The aim here is to find the pressure at which Al2SbP (R3m) has a lattice parameter c of 20.0730 Å, to within 0.0300 Å, using PET-OMat-S in UPET. Runs are only possible at the following settings: 0, 2, 4, 6 and 8 GPa.

The first run, at 6 GPa, gives 19.9235 Å.

So far the value is too low. Since pressure usually shortens the lattice parameters, the next run moves to the side that this points to, with 4 GPa, and gives 20.0605 Å. Since this lies within the tolerance, no further runs are needed.